### Identifying a crystal with a target band gap among crystals that contain oxygen

We sought, among 14 crystals that contain oxygen, a crystal with a band gap of 4.68 eV to within 0.20 eV. Candidates were calculated one after another with r2SCAN using the unnamed plane-wave code. The mean atomic mass of each candidate is already known and is listed below.

| candidate | structure | mean atomic mass (u) |
|---|---|---|
| SiO2 | P3_121 | 20 |
| Al2NiO4 | Imma | 25 |
| SrH2O2 | Pnma | 24 |
| Al3GaO6 | R3 | 25 |
| Ca3V2O8 | C2/m | 27 |
| MgO | zinc blende | 20 |
| SnO2 | CdI2 type | 50 |
| MgZn7O8 | Cm | 38 |
| CaFeSi2O6 | C2/c | 25 |
| TeO2 | P4_12_12 | 53 |
| CoPdO2 | R-3m | 49 |
| SiO2 | R-3m | 20 |
| V2O5 | C2/m | 26 |
| In2O3 | P-3m1 | 56 |

Earlier results establish a tendency within crystals that contain oxygen: those with a higher mean atomic mass mostly have a smaller band gap. The candidates were chosen with this in mind.

The first candidate, SiO2 (R-3m), gives a band gap of 6.57 eV.

The value lies above the target. The next candidate, Ca3V2O8, has a higher mean atomic mass of 27 u and gives 3.88 eV.

To raise the result, we selected a crystal with a lower mean atomic mass: SrH2O2, at 24 u. Its calculation yields 4.80 eV.

This agrees with the target of 4.68 eV within the tolerance, so this crystal is the one sought, identified after three runs.